Calculations with G0W0@PBEsol in VASP are used to locate the strain along [010] under uniaxial stress at which the minimum direct gap of Si5Ge3 (Cmm2) reaches 0.757 eV to within 0.004 eV. The geometries were taken from a preceding relaxation with r2SCAN. Runs are limited to -1.6, -0.8, 0, +0.8 and +1.6 %, and no intermediate settings are available.

The initial calculation at 0 % yields 0.743 eV. This is too low, and a single run does not show which way to go, so a second run is made at -1.6 %. It gives 0.611 eV. The last step went the wrong way, so the next run is at +1.6 %, on the other side. It gives 0.765 eV.

The runs at 0 % and +1.6 % fall on either side of the target, so we continue at +0.8 %, between them, and find 0.755 eV. With this, the target of 0.757 eV is met within the tolerance, and the search stops here. An interpolation between the runs places the exact value of 0.757 eV at about +0.960 %.